Here we have 13 crystals that contain aluminium, and we want the one whose bulk modulus is 68.08 GPa, give or take 7.00 GPa. The bulk modulus of each candidate gets calculated with MACE-MPA-0 in MACE, one after the other. The table below lists the formation energy of each candidate, known from earlier calculations.

```
candidate,structure,formation energy (eV/atom)
GaAlSb2,P-4m2,-0.169
TiTaAl9Mo,Fmm2,-0.349
Al6GaInN8,C2/m,-0.819
ScAl3N4,Pm-3m,-1.270
AlGa2SbAs2,C2,-0.302
Sc2Al4GaInO12,P-1,-2.776
La3AlN,Pm-3m,-0.793
Al4NiCu,P4/mmm,-0.218
Al6Ni5Rh,P4/mmm,-0.726
Al3In2As5,C2,-0.376
Al2CuRh2,P3m1,-0.520
SrAl2SnO6,R3,-2.648
Sc3Al3Ga5BN12,P31m,-0.980
```

Going by earlier results for crystals that contain aluminium, those whose formation energy is higher mostly have a bulk modulus that is lower. That steers the next pick. We start with GaAlSb2, whose bulk modulus comes out as 51.52 GPa. Below the target. Next is Al3In2As5, whose formation energy is lower at -0.376 eV/atom, giving 67.01 GPa. So the search is over, since this crystal is the one being looked for.